## Finding the share of In replaced by Ga that gives InTlSe2 (I4/mcm) a chosen band gap

We look for the share of In replaced by Ga that brings the band gap of InTlSe2 (I4/mcm) to 0.97 eV, with a tolerance of 0.01 eV, using r2SCAN calculations in VASP. The set of available settings is limited to 0, 25, 50, 75 and 100 %.

The first run, at 75 %, gives 0.90 eV. This lies below the target, and one point alone does not tell us which way to move. At 25 % we obtain 0.99 eV.

Since the target falls between the values obtained at 25 % and 75 %, we try 50 %, which lies between them, and obtain 0.97 eV. As this falls within the tolerance, we stop the search, having made three runs in total.